Which of the crystals of space group R-3c has the band gap we need

This search covers 15 crystals of space group R-3c and looks for a band gap of 1.518 eV within 0.200 eV, using HSE06 as implemented in VASP for one candidate after another.

Earlier calculations give the mean nearest-neighbour distance for each candidate, as listed below.

| candidate | mean nearest-neighbour distance (Å) |
|---|---|
| SrTiO3 | 2.098 |
| In2S3 | 2.559 |
| LaAlS3 | 2.483 |
| AlBiO3 | 1.999 |
| LaAlO3 | 2.019 |
| SrHfO3 | 2.164 |
| SrSnO3 | 2.148 |
| TlPbBr3 | 3.071 |
| CdSiO3 | 1.897 |
| Ga2O3 | 1.926 |
| In2O3 | 2.128 |
| Al2O3 | 1.854 |
| SrZrO3 | 2.179 |
| ScAlO3 | 1.911 |
| LaAlSe3 | 2.620 |

To pick candidates we lean on earlier results for crystals of space group R-3c: those with a larger mean nearest-neighbour distance mostly have a smaller band gap. First up is SrZrO3, with a result of 5.281 eV. Above target, so we go to LaAlSe3, whose mean nearest-neighbour distance is larger at 2.620 Å. Result: 1.311 eV. From the two latest results, a straight line gives a mean nearest-neighbour distance of roughly 2.597 Å. Among those left, In2S3 is nearest with 2.559 Å, and its result is 1.477 eV. That is close enough to 1.518 eV, and this crystal is the one we were after.